### Finding which of the crystals of space group P2 reach a wanted maximum zone-centre phonon frequency without LO shift

Among 17 crystals of space group P2, a crystal with a maximum zone-centre phonon frequency without LO shift of 1185.5 cm⁻¹ is sought, with a tolerance of 30.0 cm⁻¹. Each candidate is calculated in turn, using SevenNet-l3i5 in SevenNet. Earlier calculations give the mean nearest-neighbour distance of every candidate. These values are collected in the table below.

```
candidate,mean nearest-neighbour distance (Å)
TiTaMoSi6,2.543
HfSi2GeO8,1.827
LaScTa2O8,1.992
SiGe2PbO8,1.846
SiSnCO6,1.528
ZrSiSnO6,1.775
LaYTa2O8,2.007
CdCuW2O8,1.923
LuScTa2O8,1.976
ZrSiGeS6,2.210
HfNbVSi6,2.543
NbVWSi6,2.523
HfSiSnO6,1.770
SiGe2SnO8,1.861
ZrMoSi4,2.575
Hf2TiRuO8,1.982
CrCo2WO8,1.882
```

Earlier results for crystals of space group P2 point to a relation between mean nearest-neighbour distance and maximum zone-centre phonon frequency without LO shift. A larger mean nearest-neighbour distance mostly comes with a lower maximum zone-centre phonon frequency without LO shift. The search is guided by this relation.

Beginning with TiTaMoSi6, the calculated maximum zone-centre phonon frequency without LO shift is 398.1 cm⁻¹.

Being below the target, this calls for a candidate with a smaller mean nearest-neighbour distance. SiSnCO6, at 1.528 Å, gives 1171.3 cm⁻¹.

SiSnCO6 gives 1171.3 cm⁻¹, which meets the target. In total, two runs were needed.